The question now is at which biaxial strain in the (001) plane the minimum direct gap of SrTiO3 (cubic perovskite) reaches 2.611 eV, to within 0.003 eV. I answer it with r2SCAN calculations in VASP 6.6.1. The runs I have available cover -2, -1, 0, +1 and +2 % and nothing in between.

I begin at 0 %, which gives 2.594 eV. This falls short of the target. To see which way the value moves, I add a run at +2 % and get 2.497 eV. The direction was wrong, so I turn round and go to -2 %. This gives 2.612 eV. The result lies within the tolerance of the target, so I am done after three runs.